The aim is to find which of 10 crystals that contain tellurium has a formation energy of -0.95 eV/atom, within 0.03 eV/atom. The formation energy is calculated for one candidate at a time with r2SCAN in the unnamed plane-wave code. The table below lists each candidate together with its mean atomic mass, which is already known.

\begin{tabular}{lr}
\hline
candidate & mean atomic mass (u) \\
\hline
Sr6TeCN2 (P4/mmm) & 69 \\
Hg2Pb2TeSe3 (Fmm2) & 148 \\
Mg4Te3S (Cm) & 64 \\
Cd4TeS3 (P-43m) & 84 \\
Zn2PbTe2Se (Cm) & 112 \\
ZrTe (WC type) & 109 \\
KSrLaTeO6 (F-43m) & 49 \\
Cd5TeS4 (I-4m2) & 82 \\
Li2YSbTe4 (P2/m) & 92 \\
CdAg2SnTe3S (Cc) & 108 \\
\hline
\end{tabular}

Among crystals that contain tellurium, earlier calculations indicate that those with a higher mean atomic mass generally also have a higher formation energy, and the selection was made on this basis. CdAg2SnTe3S is calculated first and gives -0.30 eV/atom. This result is too high, so a crystal with a lower mean atomic mass is taken next: Sr6TeCN2, with 69 u. It gives -0.52 eV/atom. The result lies above the target, so KSrLaTeO6, whose mean atomic mass is lower at 49 u, is calculated next. It yields -2.18 eV/atom. A linear estimate from the last two results places the target near a mean atomic mass of 64 u. The closest remaining candidate is Mg4Te3S (64 u), which gives -1.17 eV/atom. Within the set of candidates, the search produced no match. According to the results and the rule governing the search, a mean atomic mass between 64 u and 69 u would be required. No untried candidate has a value in this interval. The result closest to it was -1.17 eV/atom, for Mg4Te3S.